Among 12 films that contain cobalt, which one comes to a net spin moment per atom of 1.5 μB, within 0.1 μB? To find out, PW91 calculations are run in SIESTA, one crystal at a time. Structural relaxation was done first, with PBE, and the calculations here were run on the resulting structures. Here are the densities of states near the Fermi level of all candidates, taken from earlier calculations.

```
candidate       crystal structure    film  DOS within 0.2 eV of the Fermi level (states/eV per atom)
Co3Ag(100)                 I4/mmm   3.7 Å                                                       1.09
CoRu(001)                    P2/m   6.4 Å                                                       1.58
CoPd(001)                   Fd-3m   7.5 Å                                                       1.27
FeCoNi(11-20)                P3m1   3.8 Å                                                       1.31
Fe2Co3(001)                I4/mmm   7.1 Å                                                       0.71
MnCoNi2(110)                 Pmmm   8.3 Å                                                       1.05
Al4Co(10-11)                 R-3m   9.8 Å                                                       0.60
HfCo(110)               CsCl type  11.2 Å                                                       0.69
BaCoCuAs2(100)              I-4m2   8.3 Å                                                       0.70
Co4Pd(010)                   Immm   7.1 Å                                                       1.22
FeCoPd2(110)                 Pmmm   8.8 Å                                                       0.96
La2CoRuO6(010)             P2_1/c   8.6 Å                                                       0.57
```

The choice is guided by a trend seen earlier for films that contain cobalt. Those with a higher density of states near the Fermi level mostly show a larger net spin moment per atom.

The search begins with MnCoNi2(110), whose net spin moment per atom is 1.7 μB. The result is too high. We move to a crystal with a lower density of states near the Fermi level, FeCoPd2(110) (0.96 states/eV per atom), which gives 1.4 μB. The result is within the tolerance. This is the crystal we were searching for.